# Finding the pressure that gives YNbCS (R3m) a chosen lattice parameter c

Which pressure gives YNbCS (R3m) a lattice parameter c of 18.327 Å? A deviation of up to 0.010 Å is accepted. The lattice parameter c is calculated with PET-MAD-S 1.6 in UPET. Calculations can be done for 0, 1.5, 3 and 6 GPa and for no other setting.

The first run, at 0 GPa, gives 18.393 Å.

So far the result is too high. We know that pressure usually shortens the lattice parameters. That points to 3 GPa, which gives 18.275 Å.

A linear estimate from the last two points gives about 1.7 GPa. We run the closest available setting, 1.5 GPa, and get 18.332 Å.

With 18.332 Å, the run at 1.5 GPa meets the target of 18.327 Å. In total, three runs were needed.